# Screening crystals of four elements for a specified density

Which of 12 crystals of four elements has a density of 4.25 g/cm³, within 0.20 g/cm³? The density is calculated for one candidate at a time with PBEsol in VASP. Known values of mean atomic mass for the candidates:

```json
[
  {"candidate": "LiCoSeO (R3m)", "mean atomic mass (u)": 40.21},
  {"candidate": "TaWSi3Ge (Amm2)", "mean atomic mass (u)": 86.95},
  {"candidate": "AlCoNiRh (I-4m2)", "mean atomic mass (u)": 61.88},
  {"candidate": "MgGa2Te2Se2 (C2)", "mean atomic mass (u)": 82.41},
  {"candidate": "Mg3ZnSi4O12 (C2)", "mean atomic mass (u)": 22.13},
  {"candidate": "CaMnFeP2 (I-4m2)", "mean atomic mass (u)": 42.56},
  {"candidate": "AlGaNiRu (P4mm)", "mean atomic mass (u)": 64.12},
  {"candidate": "Hf2TiGeO8 (Cm)", "mean atomic mass (u)": 50.46},
  {"candidate": "Al4InAs2P3 (Imm2)", "mean atomic mass (u)": 46.55},
  {"candidate": "Mg5CdSe4S2 (Cm)", "mean atomic mass (u)": 51.16},
  {"candidate": "TiAlCoCu (P4mm)", "mean atomic mass (u)": 49.33},
  {"candidate": "Ba3HfTi2O9 (Amm2)", "mean atomic mass (u)": 55.35}
]
```

Among crystals of four elements, a higher mean atomic mass mostly goes with a higher density, according to earlier results. The search uses this. First calculated: Hf2TiGeO8, at 6.49 g/cm³. To bring the value down, LiCoSeO is taken next, with a lower mean atomic mass of 40.21 u. It gives 5.40 g/cm³. A linear estimate from the last two results gives a mean atomic mass of about 29.40 u. The closest remaining candidate is Mg3ZnSi4O12 (22.13 u), which yields 3.36 g/cm³. After three runs, no match was found. The results so far and the rule that guided the search place the wanted mean atomic mass between 22.13 u and 40.21 u, and no untried candidate falls in that range. The closest result was that of Mg3ZnSi4O12, at 3.36 g/cm³.